# Setting the transverse strain of CoPt3Si3Ge (Pm) by variation of strain along [100] under uniaxial stress

The question addressed was at what strain along [100] under uniaxial stress the transverse strain of CoPt3Si3Ge (Pm) would be 0.525 %, with a tolerance of 0.050 %. It was answered by a series of PBE calculations in VASP. No settings other than -1.5, -0.75, +0.75 and +1.5 % could be used for the runs.

The first run, at -0.75 %, gave 0.270 %.

The current value was too low, and because a crystal that is stretched in one direction usually shrinks across it, the search turned to the side this implied. At -1.5 % the result was 0.541 %.

As this was within the tolerance, the search stopped at that point.